The question for this part of the work was which of 11 crystals that contain manganese reaches a maximum zone-centre phonon frequency without LO shift of 327.2 cm⁻¹, within 20.0 cm⁻¹. We answered it with HSE06 calculations in the unnamed code, one candidate after another. The table below lists the mean nearest-neighbour distance of the candidates, taken from calculations carried out earlier.

| candidate | structure | mean nearest-neighbour distance (Å) |
|---|---|---|
| MnCoAuGe | F-43m | 2.719 |
| MnCoIrGe | F-43m | 2.582 |
| MnAlCu2 | Heusler | 2.604 |
| MnCu2SiS4 | Pmn2_1 | 2.219 |
| V7Mn | I4/mmm | 2.512 |
| MnO | wurtzite | 2.068 |
| MnTe | zinc blende | 2.780 |
| Mn2B | I4/mcm | 2.094 |
| Sr2MnO3 | Immm | 2.136 |
| SrMnTeO6 | P312 | 1.970 |
| MnPdO2 | R-3m | 1.995 |

The selection was guided by the trend seen earlier for crystals that contain manganese, in which a larger mean nearest-neighbour distance mostly comes with a lower maximum zone-centre phonon frequency without LO shift. The search opened with SrMnTeO6, which gave 721.9 cm⁻¹. Since the value lay above the target, the next candidate was MnAlCu2, which has a larger mean nearest-neighbour distance of 2.604 Å, and its calculation returned 258.7 cm⁻¹. Following a straight line through the previous two results, we looked for a mean nearest-neighbour distance near 2.510 Å. The best match left was V7Mn, with 2.512 Å, and it gave 315.0 cm⁻¹. That matches the target of 327.2 cm⁻¹, and the search was complete.